At which biaxial strain in the (001) plane does the volume per atom of YSe (rock salt) come to 22.9 Å³, within 0.1 Å³? This was determined from MACE-MPA-0 calculations in MACE. The available settings are limited to -3, -2, -1 and 0 %.

The first run, at 0 %, gives 24.1 Å³. The value so far is too high. Since stretching a crystal usually gives it more volume, the next run uses -1 %, which gives 23.7 Å³. A linear estimate from the last two runs puts the target at about -3.0 %. The closest setting available, -3 %, was used and gives 22.8 Å³. This falls within the tolerance, so the search is complete after three runs.